## Tuning the density of states near the Fermi level of Ti5AlSb2 (I4/mcm) through the thickness of a film with (101) faces

This section searches for the thickness of a film with (101) faces at which Ti5AlSb2 (I4/mcm) has a density of states near the Fermi level of 1.343 states/eV per atom, within 0.010 states/eV per atom. The runs use PBEsol in the unnamed code. The data set covers 4.6, 6.9, 9.2 and 11.5 Å and no intermediate settings.

At 11.5 Å, the starting run gives 1.182 states/eV per atom. Starting from an end of the range produced a value that was too low, so all remaining candidates lie on one side. Next in line is 6.9 Å, with a result of 1.342 states/eV per atom. Since this lies within the tolerance of the target, no further runs are needed.